Problem: among 11 crystals that contain aluminium, find one with a minimum direct gap within 0.1 eV of 2.0 eV. Method: LDA, in ABINIT, calculating one candidate after another. Before these calculations, the structures were relaxed with a different method, PBE.

For each candidate, the mean atomic mass is known in advance. It is listed here.

| candidate | mean atomic mass (u) |
|---|---|
| AlBP2 (R3m) | 24.9 |
| GaAlP2 (R3m) | 39.7 |
| RbAlSiO4 (P6_3) | 29.2 |
| AlGaInP3 (Imm2) | 50.7 |
| GaAlN2 (P3m1) | 31.2 |
| Al3SbAsP (P3m1) | 51.4 |
| AlGaIn2O6 (P-6m2) | 42.2 |
| K4LiAlF8 (C2/m) | 24.4 |
| Al4C3 (R-3m) | 20.6 |
| Al3InP4 (R3m) | 40.0 |
| AlIn2P3 (P3m1) | 58.3 |

We can be guided by a trend seen before in crystals that contain aluminium: those with a higher mean atomic mass mostly have a smaller minimum direct gap.

A calculation for AlBP2 comes first and yields 1.4 eV.

This is too low, so we turn to a crystal with a lower mean atomic mass: Al4C3, with 20.6 u. It gives 2.0 eV.

The result fits the target of 2.0 eV, so this is the crystal we wanted. In all, the search took two runs.